### A target formation energy among crystals that contain lanthanum

The question here is which of 11 crystals that contain lanthanum has a formation energy of -0.71 eV/atom, within 0.10 eV/atom. The formation energy is calculated with MACE-MPA-0 in MACE, one candidate at a time.

The table below lists the volume per atom of each candidate, taken from earlier calculations.

| candidate | structure | volume per atom (Å³) |
|---|---|---|
| LaCeO3 | P3m1 | 15.897 |
| La5YO9 | P3m1 | 16.087 |
| LaCo2SiGe | I4mm | 16.635 |
| LaTeO | Cmce | 23.323 |
| Na2LaLuS4 | C2/m | 24.003 |
| KLaTi2O6 | Fm-3m | 12.088 |
| K2LaNdO4 | I-4m2 | 17.999 |
| LaBiO3 | P-3m1 | 16.151 |
| La2YAlO6 | Amm2 | 14.508 |
| LaLuO3 | Pnma | 14.625 |
| LaAgSb2 | P4/nmm | 27.122 |

Earlier results for crystals that contain lanthanum show that those with a larger volume per atom mostly have a higher formation energy. This guides the choice of the next candidate. The first candidate is La5YO9, whose formation energy comes out at -3.59 eV/atom. The value lies below the target. The next candidate, LaAgSb2, has a larger volume per atom of 27.122 Å³ and yields -0.76 eV/atom. That matches the target of -0.71 eV/atom, so this crystal is the one sought.